The strain along [010] under uniaxial stress at which the uniaxial stress of GaAlSb2 (Pm) reaches 0.10 GPa, within 0.03 GPa, is sought by calculations with CHGNet 0.3.0 in the chgnet package. Calculations are available for -1.6, -0.8, +0.8 and +1.6 % only.

At -1.6 %, the first run yields -0.37 GPa. It is known that more stretching needs more tensile stress. As the current value is too low, +0.8 % is run next and gives 0.10 GPa. This result lies within the tolerance, so no further runs are made.